We are given 9 crystals of space group P-4m2. We look for one whose mean nearest-neighbour distance equals 2.04 Å to within 0.03 Å. Each candidate is calculated separately with PBE in VASP. For all candidates, the mean atomic mass is known in advance. The values are as follows.

```json
[
  {"candidate": "Mn3Fe3Sn2N2", "mean atomic mass (u)": 60},
  {"candidate": "ZrTa2NbO8", "mean atomic mass (u)": 56},
  {"candidate": "GaInBi2", "mean atomic mass (u)": 151},
  {"candidate": "ScZnTlC2", "mean atomic mass (u)": 68},
  {"candidate": "HfTiS4", "mean atomic mass (u)": 59},
  {"candidate": "ZrHf2TiO8", "mean atomic mass (u)": 52},
  {"candidate": "KCuWN2", "mean atomic mass (u)": 63},
  {"candidate": "La2CdNiSb4", "mean atomic mass (u)": 117},
  {"candidate": "Mg3CdO4", "mean atomic mass (u)": 31}
]
```

Among crystals of space group P-4m2, a higher mean atomic mass mostly goes with a larger mean nearest-neighbour distance. This is known from earlier results. It helps us choose the next candidate. Step 1: calculate ScZnTlC2. The result is 2.30 Å. The result exceeds the target. The next candidate should have a lower mean atomic mass. We take Mg3CdO4, whose mean atomic mass is 31 u, and obtain 2.02 Å. This is within the tolerance. So this crystal is the one we were looking for.